### Identification of a crystal with a target volume per atom among crystals that contain silicon

Which of 13 crystals that contain silicon has a volume per atom of 15.37 Å³, within 0.50 Å³, was determined by calculating the volume per atom of the candidates one by one with PBE in VASP 6.6.1.

For each candidate, the mean atomic mass is already known and is given in the table below.

```
candidate       structure  mean atomic mass (u)
CdW6SiSe6             P-6                   123
NdCo2Si3           I4/mmm                    58
SiC2N4                 Cc                    15
Pd2Ru2Si3Ge            Pm                    71
Be2Si        antifluorite                    15
Y2CoSi2              C2/m                    59
ZrNbSi2              R-3m                    60
Si5CN8               R-3m                    19
HfTi2WSi4              Pm                    71
SiGe2Sn3C2           Cmm2                    69
SiGe3O8              Immm                    31
HfSi2N4                Cc                    42
BaSi2           CdI2 type                    64
```

Earlier results for crystals that contain silicon show that those with a higher mean atomic mass mostly have a larger volume per atom. This trend was used to guide the choice of candidates.

The calculation for ZrNbSi2, chosen as the first candidate, yielded 18.24 Å³. This result is too high, so a crystal with a lower mean atomic mass was chosen next: HfSi2N4, whose mean atomic mass is 42 u. It gave 10.86 Å³. According to a linear estimate, the target corresponded to a mean atomic mass of about 53 u. The next candidate was NdCo2Si3 (58 u), which gave 15.77 Å³. Since this result lies within the tolerance, the search was concluded with this crystal.